### Setting the mean nearest-neighbour distance of TaNbC2 (P-6m2) by adjusting the biaxial strain in the (10-10) plane

To find the biaxial strain in the (10-10) plane at which the mean nearest-neighbour distance of TaNbC2 (P-6m2) comes to 2.207 Å (within 0.001 Å), I ran PET-OMAD-S calculations in UPET 0.3.1. Keep in mind that calculations could only be done for -1.2, 0, +1.2 and +2.4 %.

First try: +2.4 %, which gives 2.212 Å.

Here the physics helps: stretching a crystal usually moves its atoms apart. With the current value too high, the search moves to 0 %, giving 2.207 Å. With that, the target is met within tolerance and no further runs are needed.